Choice of strain along [001] under uniaxial stress for a target band gap of AlP (zinc blende)

Runs with LDA in GPAW determine at which strain along [001] under uniaxial stress the band gap of AlP (zinc blende) comes to 1.405 eV, within 0.006 eV. The available settings are limited to 0, +0.8, +1.6 and +2.4 %.

The run at 0 % comes first and gives 1.423 eV.

With the value of the first run too high at the extreme setting, the search can proceed in one direction only. It continues with +0.8 %, giving 1.392 eV.

None of the available settings meets the target. The results for 0 % and +0.8 %, which are neighbours, enclose 1.405 eV but both lie outside the tolerance. Of the two, +0.8 % is closer, with 1.392 eV. Linear interpolation gives an estimate of about +0.46 %.